This search finds the pressure that brings the maximum zone-centre phonon frequency without LO shift of Cd4SeS3 (P3m1) to 291.9 cm⁻¹, with a tolerance of 2.0 cm⁻¹. All runs were done with PBE in the unnamed plane-wave code. Keep in mind that the calculations are available at 0, 2, 4 and 8 GPa and at no other settings.

Starting at 0 GPa, we obtain 276.9 cm⁻¹.

We began at the edge of the range of settings, and the value fell short. The search can only continue on the remaining side, and the next candidate is 2 GPa, giving 290.7 cm⁻¹. That meets the target within the tolerance, which ends the search after two runs.